**Selecting from crystals of space group I4/mcm by mean nearest-neighbour distance**

We look among 14 crystals of space group I4/mcm for one with a mean nearest-neighbour distance of 2.74 Å, within 0.02 Å. The candidates are calculated one after the other with LDA, using GPAW.

The table below gives the mean atomic mass of each candidate, which is known in advance.

```
candidate,mean atomic mass (u)
CsPbBr3,116.0
NaInSe2,73.9
MnSi2,37.0
TlSe,141.7
PbTiO3,60.6
AlAu2,140.3
Hf2Ga,142.2
GaS,50.9
Re2B,127.7
Au2Sn,170.9
GaTlSe2,108.0
Hf2Ni,138.6
Hf2Si,128.4
Cd2Au,140.6
```

Among crystals of space group I4/mcm, a higher mean atomic mass has mostly gone together with a larger mean nearest-neighbour distance in earlier results, and this is used to choose among the candidates.

First, Hf2Si is calculated, giving 2.69 Å.

The result is below the target. We therefore move to a higher mean atomic mass and take Hf2Ni (138.6 u), which gives 2.63 Å.

With Hf2Ni the value moved in the wrong direction, which shows that mean atomic mass does not decide everything. The search continues. As the result lies below the target, the next choice is Au2Sn, with a higher mean atomic mass of 170.9 u. It gives 2.78 Å.

The result is above the target. We therefore move to a lower mean atomic mass and take Hf2Ga (142.2 u), which gives 2.74 Å.

That matches the target, 2.74 Å, and the search ends here.